To find out at which shear strain between [11-20] and [1-100] the band gap of GaInP2 (P3m1) equals 0.562 eV within 0.008 eV, a series of PBE runs was made in GPAW 26.7.0. The structures used here come from an earlier relaxation with PBEsol. We only have calculations at 0, +1.5, +3 and +4.5 %, so those are the settings to choose from.

The search begins at +3 %, with a result of 0.621 eV.

This is too high. A single run can't tell us which way to move, so the next run is at +4.5 %, giving 0.566 eV.

This lands within the tolerance around the target of 0.562 eV, so no further runs are needed.